# Finding the share of Zn replaced by Mg at which ZnO (wurtzite) reaches a target Debye temperature

Find the share of Zn replaced by Mg at which ZnO (wurtzite) has a Debye temperature of 535 K, within 9 K. The runs use PBEsol in VASP 6.6.1. The search is restricted to 0, 25, 50, 75 and 100 %, since no other settings can be run.

At 0 %, the first run gives 389 K.

An end setting was used first and its value is too low. Only one side is left to search, and 25 % comes next, with 424 K.

The last step pointed the right way but stopped short. At 50 %, further on, the result is 464 K.

The last two runs, joined by a straight line, meet the target at about 94 %. At 100 %, the nearest setting, the result is 560 K.

Between 50 % and 100 % the result crosses the target, so the next setting is 75 %. It gives 514 K.

No setting meets the tolerance. The target 535 K lies between the results for the neighbours 75 % and 100 %, but neither is close enough. The nearer is 75 %, with 514 K, and a straight line between the two reaches 535 K at about 86 %.

All runs described above appear in the table below, in the sequence in which they were carried out.

```
share replaced (%)	elastic Debye temperature (K)
0	389
25	424
50	464
100	560
75	514
```